Target: a volume per atom of 34.248 Å³ for TiVI6 (P-31m), within 0.020 Å³. Setting: strain along [0001] under uniaxial stress. Method: PBE+D3(BJ) in VASP. Calculations are available only at -0.5, 0, +0.5 and +1 %.

At 0 %, the result is 34.000 Å³.

The current result is too low. It is known that stretching a crystal usually gives it more volume. The search therefore moves to +0.5 %, which gives 34.119 Å³.

The last two runs suggest, by a straight line, about +1.04 %. The closest setting we can use is +1 %. It yields 34.240 Å³.

The target is reached within the tolerance. In total, three runs were made.